**Finding the pressure at which YIn3 (Cu3Au type) reaches a set electron mean free path at 300 K**

Calculations with r2SCAN in the unnamed plane-wave code determine at which pressure the electron mean free path at 300 K of YIn3 (Cu3Au type) reaches 10.29 nm, to within 0.20 nm. Only the settings 0, 2, 4, 6 and 8 GPa can be computed.

Starting at 0 GPa, the value is 9.44 nm. Since the first run sat at the edge of the available settings and fell short of the target, the search can move in one direction only. 4 GPa comes next and yields 10.97 nm. By a linear estimate the target lies at about 2.2 GPa. The run at 2 GPa, the nearest setting, gives 10.25 nm. This matches the target within the tolerance. The search ends here, after three runs.